Identification of a crystal with a specified maximum zone-centre phonon frequency without LO shift among crystals of three elements

This search concerns 12 crystals of three elements, of which one with a maximum zone-centre phonon frequency without LO shift within 20 cm⁻¹ of 296 cm⁻¹ is to be found. Each candidate is evaluated separately in SevenNet 0.13.0 with SevenNet-l3i5.

Values of volume per atom from earlier calculations are given for all candidates in the following table.

```
candidate  structure  volume per atom (Å³)
MnCd4S5         P3m1                25.414
AlCu2Pt         Cmmm                13.603
Ga2Cd3Pt3       Pmm2                18.855
GePbO2        Cmc2_1                17.129
HfSiO4         I-4m2                11.529
LaLuO3        I4/mcm                14.625
MgSnAs2          R3m                28.549
CrWSi4          C2/m                13.010
TiFeSb4         I422                20.277
CdAuSn2        P-6m2                25.642
Na2ZnTe2      P2_1/c                30.663
MnCrSe2       P4/mmm                19.066
```

In earlier results for crystals of three elements, the volume per atom and the maximum zone-centre phonon frequency without LO shift mostly move in opposite directions: a larger volume per atom goes with a lower maximum zone-centre phonon frequency without LO shift. This trend is used in selecting the next candidate.

Starting with LaLuO3, a value of 741 cm⁻¹ was obtained. To bring the value down, the search moved to a larger volume per atom: MgSnAs2, with 28.549 Å³, gave 272 cm⁻¹. A linear estimate from the last two points places the target near a volume per atom of 27.836 Å³. The closest remaining candidate is CdAuSn2, at 25.642 Å³, which yielded 117 cm⁻¹. Against the expected trend, CdAuSn2 moved the value further from the target. Factors other than the volume per atom therefore play a part, and the search goes on. To bring the value up, the next pick had a smaller volume per atom. It was MnCrSe2, whose volume per atom was 19.066 Å³, and the result was 175 cm⁻¹. As the last result is too low, GePbO2, with a smaller volume per atom (17.129 Å³), was calculated next and gave 522 cm⁻¹. A straight line through the last two results put the target at a volume per atom of about 18.391 Å³. Of the remaining candidates, Ga2Cd3Pt3 came nearest (18.855 Å³) and gave 278 cm⁻¹. The result lies within the tolerance, and the crystal is taken as the one that was looked for.